Which of the crystals with the Heusler structure has the wanted maximum atomic spin moment

Problem: which of the 9 crystals with the Heusler structure has a maximum atomic spin moment of 0.670 μB, to within 0.100 μB? The maximum atomic spin moment is calculated with PW91 in GPAW 26.7.0, one candidate at a time.

We begin with the density of states near the Fermi level of each candidate, known from earlier calculations.

```
candidate  DOS within 0.2 eV of the Fermi level (states/eV per atom)
Mg2MnIn                                                          0.7
NbMnRu2                                                          0.7
MnNi2Ge                                                          0.7
MnInNi2                                                          0.7
NbMn2Al                                                          0.8
Mn2AlW                                                           0.8
MnRh2Sn                                                          0.5
MnInCu2                                                          0.4
TiAl2Co                                                          1.0
```

Earlier results suggest that, for crystals with the Heusler structure, a higher density of states near the Fermi level usually comes with a smaller maximum atomic spin moment, so we choose accordingly.

First, Mg2MnIn: 3.574 μB.

Since the value exceeds the target, we choose a higher density of states near the Fermi level: TiAl2Co (1.0 states/eV per atom), which gives 0.623 μB.

The target of 0.670 μB is met by TiAl2Co (0.623 μB), after two runs.